# Crystals of space group C222 that contain oxygen: screening for a given formation energy

Goal: find which of 10 crystals of space group C222 that contain oxygen comes to a formation energy of -1.46 eV/atom, within 0.04 eV/atom. I ran SevenNet-0+D3(BJ) in SevenNet 0.13.0, one candidate after another. I collected the mean nearest-neighbour distance of the candidates from earlier calculations in this table:

| candidate | mean nearest-neighbour distance (Å) |
|---|---|
| ZrHfGe2O8 | 1.94 |
| SiC2O6 | 1.41 |
| Si2CO6 | 1.49 |
| Si2SnO6 | 1.66 |
| Si2GeO6 | 1.63 |
| Zr2HfTiO8 | 2.02 |
| ZrHfSi2O8 | 1.84 |
| ZrHfTi2O8 | 1.99 |
| TiSi2O6 | 1.65 |
| Ti2SiO6 | 1.71 |

For crystals of space group C222 that contain oxygen, earlier results point to a pattern: a larger mean nearest-neighbour distance usually comes with a lower formation energy. That is what I went by here.

1. First candidate: Si2GeO6, with -2.44 eV/atom.
2. Too low. I moved to SiC2O6, whose mean nearest-neighbour distance is smaller at 1.41 Å, and got -1.44 eV/atom.

This crystal fits the target within the tolerance, and I stopped the search after two runs.